Using UPET with PET-MAD-S 1.6, we calculate the maximum zone-centre phonon frequency without LO shift of 8 crystals that contain potassium, one at a time, looking for a value of 307.87 cm⁻¹ within 10.00 cm⁻¹. The table below lists the volume per atom of every candidate, taken from earlier calculations.

<table>
<tr><th>candidate</th><th>structure</th><th>volume per atom (Å³)</th></tr>
<tr><td>KTlTe</td><td>Pnma</td><td>37.9</td></tr>
<tr><td>K2AuAsCl6</td><td>Fm-3m</td><td>26.9</td></tr>
<tr><td>KCdF3</td><td>cubic perovskite</td><td>16.8</td></tr>
<tr><td>CsKScAgCl6</td><td>P4/nmm</td><td>28.0</td></tr>
<tr><td>KAgGeS3</td><td>P2_1</td><td>25.5</td></tr>
<tr><td>K2SrCdSb2</td><td>Pmc2_1</td><td>33.6</td></tr>
<tr><td>K6CdCl8</td><td>Fm-3m</td><td>32.2</td></tr>
<tr><td>K2ZnCdSb2</td><td>P-6m2</td><td>32.8</td></tr>
</table>

Among crystals that contain potassium, a larger volume per atom has mostly gone with a lower maximum zone-centre phonon frequency without LO shift in earlier results. This helps us decide which candidate to try.

1. First, KTlTe is calculated, giving a maximum zone-centre phonon frequency without LO shift of 131.54 cm⁻¹.
2. Since the value is too low, we try CsKScAgCl6, whose volume per atom is smaller at 28.0 Å³. The result is 312.71 cm⁻¹.

As this falls within the tolerance, the search ends with this crystal, after two runs in total.